Calculations with PBE in GPAW are carried out on 9 crystals that contain lead, one at a time, to find one with an effective electron mass of 0.789 mₑ, within 0.007 mₑ.

The band gap of each candidate is known from earlier calculations and is listed below.

\begin{tabular}{lrr}
\hline
candidate & structure & band gap (eV) \\
\hline
Ba2HfPbO6 & P4/mmm & 0.223 \\
ZrHfPb2O6 & Fm-3m & 2.359 \\
MgPb2TeSe2 & P-3m1 & 0.486 \\
Hf2SnPbO6 & Amm2 & 2.329 \\
ZnPbSe2 & P3m1 & 0.737 \\
CsPbI2Cl & Pmmm & 2.367 \\
Pb12TeSeS10 & C2/m & 0.361 \\
Zn2HgPbTe4 & Cm & 0.946 \\
Cs2Pb2I3Br3 & Pmm2 & 1.623 \\
\hline
\end{tabular}

For crystals that contain lead, previous results indicate that the effective electron mass is mostly larger where the band gap is larger. The next candidate is chosen on this basis.

The search begins with MgPb2TeSe2. Its effective electron mass is calculated to be 0.221 mₑ. Since the result falls short of the target, the next candidate should have a larger band gap. CsPbI2Cl, at 2.367 eV, is selected and yields 0.786 mₑ. The value agrees with the target of 0.789 mₑ within the tolerance, so this crystal is the one being looked for.